We sought the biaxial strain in the (001) plane at which the density of BaTi2PbO6 (P4/mmm) reaches 7.34 g/cm³, within 0.01 g/cm³. The density was calculated with PBEsol in VASP. Only -2.25, -1.5, -0.75 and 0 % are available as settings for the runs.

Starting at 0 %, we obtain 7.21 g/cm³. The current result is too low. Because stretching a crystal usually lowers its density, the search moved to −1.5 %, which gave 7.34 g/cm³. This is within the tolerance, and the search ends.